For SiO2 (rutile), we look for the share of Si replaced by W that gives a volume per atom of 9.52 Å³ within 0.20 Å³. The volume per atom is calculated with PET-OMAD-S, using UPET. For this question, the set of allowed settings is fixed: 0, 25, 50, 75 and 100 %.

We start at 100 %. The result is 10.98 Å³.

The result of the first run, made at the edge of the range of settings, was above the target. This leaves settings on one side only. Of these, 50 % is run next, with the result 9.47 Å³.

The value is close enough to the target of 9.52 Å³, so no further run is needed.